The task here is to pick out, from 11 sheets that contain sulfur, one with a minimum direct gap of 0.81 eV to within 0.03 eV. The minimum direct gap is calculated one crystal after another, using PBEsol in VASP. From earlier calculations, the mean nearest-neighbour distance of each candidate is already known:

| candidate | mean nearest-neighbour distance (Å) |
|---|---|
| TiSnSe2S2 | 2.493 |
| Cu2MoS4 | 2.244 |
| SnPbSeS | 2.667 |
| Sn4TeSe4S3 | 2.655 |
| Bi4Sb2S9 | 2.713 |
| NbS2I2 | 2.467 |
| Bi2Te2S | 2.996 |
| TaNbSe2S2I4 | 2.533 |
| NbS2Br2 | 2.378 |
| NbS2Cl2 | 2.313 |
| Sb2Te2S | 2.886 |

Among sheets that contain sulfur, a larger mean nearest-neighbour distance has mostly gone with a smaller minimum direct gap in earlier results, so the search uses that as a guide.

1. Starting with NbS2Br2, the calculated minimum direct gap is 1.59 eV.
2. That's too high, so next is a crystal with a larger mean nearest-neighbour distance: Bi4Sb2S9, at 2.713 Å. It gives 0.80 eV.

So this crystal is the one, and no further candidates need checking.